Which of 13 crystals of space group P4/mmm has a longitudinal speed of sound of 6.1 km/s? A deviation of up to 0.2 km/s is accepted. The longitudinal speed of sound is computed with MACE-MPA-0 in MACE, for one crystal after another. For all candidates, the mean atomic mass is known in advance. It is listed in the following table.

```
candidate   mean atomic mass (u)
Sr3Ti2RuO9                    40
Sr3Hf2NbO9                    57
CaTiAl2O6                     24
YSc2GaN4                      38
NaEuGa6                       74
Ta3AlRu2                     129
Ta2NbVC4                      69
AlNi                          43
RbRu2BiO6                     59
MgFeCo2                       50
RbScHf2O6                     58
Ga2TeS                        75
Ba2TiNbO6                     51
```

In earlier results for crystals of space group P4/mmm, the mean atomic mass and the longitudinal speed of sound mostly move in opposite directions. Candidates with a higher mean atomic mass are therefore expected to have a lower longitudinal speed of sound. This guides the choice.

Candidate one is AlNi. It yields 6.7 km/s. The value exceeds the target. A crystal with a higher mean atomic mass is chosen next: Ba2TiNbO6, at 51 u. It gives 6.7 km/s. The target is lower than this result. The next choice is RbScHf2O6, whose mean atomic mass is higher, at 58 u. It gives 6.0 km/s. Its result matches the target of 6.1 km/s within the tolerance. This crystal is the one sought.